Among 11 films that contain tin, I looked for one with a surface energy of 1.02 J/m² (within 0.04 J/m²), calculating candidates one by one with PET-OMat-S in UPET 0.3.1.

Earlier calculations provide the mean nearest-neighbour distance for every candidate, as shown in the following table.

<table>
<tr><th>candidate</th><th>crystal structure</th><th>film</th><th>mean nearest-neighbour distance (Å)</th></tr>
<tr><td>SnPb2Te2Se(100)</td><td>Imm2</td><td>4.4 Å</td><td>2.91</td></tr>
<tr><td>LiNi2Sn(110)</td><td>Heusler</td><td>4.2 Å</td><td>2.54</td></tr>
<tr><td>MnAl2FeSn2(001)</td><td>P-4m2</td><td>12.0 Å</td><td>2.60</td></tr>
<tr><td>NiRuSiSn(100)</td><td>Pmn2_1</td><td>7.4 Å</td><td>2.36</td></tr>
<tr><td>Si2Ge2SnC(100)</td><td>Imm2</td><td>5.6 Å</td><td>2.10</td></tr>
<tr><td>SnPb(001)</td><td>Pmma</td><td>13.4 Å</td><td>2.94</td></tr>
<tr><td>Cu2SnTe3(100)</td><td>Imm2</td><td>8.6 Å</td><td>2.59</td></tr>
<tr><td>MnNi2Sn(110)</td><td>Heusler</td><td>8.6 Å</td><td>2.54</td></tr>
<tr><td>CdSnP2(11-20)</td><td>P3m1</td><td>8.3 Å</td><td>2.51</td></tr>
<tr><td>Ge2Sn2Te3Se(010)</td><td>Cm</td><td>8.6 Å</td><td>2.78</td></tr>
<tr><td>PtSn(10-10)</td><td>NiAs type</td><td>7.1 Å</td><td>2.73</td></tr>
</table>

For films that contain tin, previous results indicate that the mean nearest-neighbour distance and the surface energy tend to move in opposite directions: where the mean nearest-neighbour distance is larger, the surface energy is mostly lower. This informs the order of candidates.

Starting with LiNi2Sn(110), the result is 0.91 J/m².

Since the result is below the target, I chose a crystal with a smaller mean nearest-neighbour distance, namely CdSnP2(11-20) (2.51 Å), which gave 0.40 J/m².

The rule of thumb failed for CdSnP2(11-20), whose result lies further from the target. Clearly the mean nearest-neighbour distance is not the only influence. Since the result is below the target, I chose a crystal with a smaller mean nearest-neighbour distance, namely Si2Ge2SnC(100) (2.10 Å), which gave 1.01 J/m².

The result agrees with 1.02 J/m², which identifies this crystal as the one sought.